Calculations with PBE in VASP 6.6.1 determine which strain along [110] under uniaxial stress brings the mean nearest-neighbour distance of Zr2Nb2N3 (I4/mmm) to 2.180 Å, within 0.001 Å. The settings at which a run can be performed are 0, +1.2, +2.4 and +3.6 %, and no intermediate values are available.

A first calculation at 0 % gives 2.184 Å. Because the starting setting lies at the edge of the range and its result is too high, the remaining settings all lie on one side. Of these, +2.4 % is run next and yields 2.177 Å. A straight line through the last two runs reaches the target at about +1.4 %. The nearest available setting is +1.2 %, which gives 2.180 Å. With this result inside the tolerance of the target, the search is complete.

For reference, the runs described above are listed below in order of execution.

```
strain (%)  mean nearest-neighbour distance (Å)
0                                         2.184
2.4                                       2.177
1.2                                       2.180
```